At which biaxial strain in the (0001) plane does the density of Zr2Hf2NbN5 (R3m) come to 10.251 g/cm³, within 0.020 g/cm³? This is found out here by a series of calculations with SevenNet-0, carried out in SevenNet 0.13.0. Runs are restricted to a fixed set of settings, namely -4.5, -3, -1.5 and 0 %.

A value of 9.867 g/cm³ is found in the first run, which is made at 0 %.

The result obtained so far is too low. This can be corrected by using the fact that stretching a crystal usually lowers its density. On that basis -1.5 % is chosen, giving 9.972 g/cm³.

A straight line through the last two runs reaches the target at about -5.5 %. The nearest setting available is -4.5 %, where 10.240 g/cm³ is obtained.

The result is close enough to the target, 10.251 g/cm³, and no further runs are needed. In total, three runs were made.